The task is to identify which of 9 crystals that contain germanium has a minimum direct gap of 2.2 eV within 0.1 eV. Candidates are calculated one after another with PBEsol, using VASP 6.6.1. Values of mean nearest-neighbour distance from earlier calculations are given below for all candidates.

```
candidate   structure  mean nearest-neighbour distance (Å)
Mg2CdGe3O6         Cm                                1.947
LiAlGeO4          I-4                                1.802
GePbTeSe          R3m                                2.912
ZrSiGe2O8        C2/m                                1.849
GeSnTeS           R3m                                2.791
ZnGeO3           Amm2                                1.804
TiGeO4         Pmn2_1                                1.904
Ti2GeSnO8        Pmmm                                1.947
HfSiGe2O8        P3m1                                1.696
```

In earlier results for crystals that contain germanium, the mean nearest-neighbour distance and the minimum direct gap mostly change in opposite directions. This relation, limited to crystals that contain germanium, served as a guide in the search.

For Ti2GeSnO8, the first candidate, the minimum direct gap is calculated to be 1.4 eV.

This result is too low, so a crystal with a smaller mean nearest-neighbour distance is taken next: HfSiGe2O8, with a mean nearest-neighbour distance of 1.696 Å. It gives 3.3 eV.

A straight line through the last two results places the target at a mean nearest-neighbour distance of about 1.841 Å. Of the remaining candidates, ZrSiGe2O8 (1.849 Å) comes closest and gives 2.2 eV.

This is within the tolerance of the target, 2.2 eV, and this crystal is therefore identified as the one sought. The search ended after three runs.